This search aimed to find, among 14 crystals of space group P-62m, one whose elastic constant C33 came within 10.00 GPa of 204.37 GPa. Each candidate was calculated in turn with SevenNet-0 using SevenNet.

Before the search, the volume per atom of every candidate was available from earlier work, and these values were tabulated as follows.

| candidate | volume per atom (Å³) |
|---|---|
| ZrNiSn | 18.045 |
| V10Si3Sn3 | 15.187 |
| Ta2VN3 | 11.181 |
| Ru6Si2B | 12.524 |
| Ca3Ag3As2P | 21.293 |
| LiHf5 | 21.029 |
| FeCo2MoP2 | 11.626 |
| BaLiBi | 35.387 |
| Lu3Sc5Te | 25.845 |
| LaFeGe | 20.728 |
| Hf2P | 18.032 |
| TiMoSi | 15.159 |
| Hg2SnF6 | 17.003 |
| Zr6Ga2Ag | 21.211 |

In selecting candidates, I relied on the trend found earlier for crystals of space group P-62m: those with a larger volume per atom mostly showed a lower elastic constant C33.

The calculation for LiHf5, the first candidate, gave 114.04 GPa. This was too low, so a crystal with a smaller volume per atom was tried next: V10Si3Sn3, with a volume per atom of 15.187 Å³. It gave 194.16 GPa. Based on a linear estimate from the last two results, the target corresponded to a volume per atom of about 14.443 Å³. Next came TiMoSi, the nearest remaining candidate (15.159 Å³), which gave 180.63 GPa. For TiMoSi the result went the wrong way, which showed that the volume per atom alone did not determine the outcome. The search was nevertheless continued. Since the result was too low, the next candidate was chosen with a smaller volume per atom. This was FeCo2MoP2 (11.626 Å³), which gave 209.11 GPa. The search therefore ended with this crystal, which came within the tolerance of the target.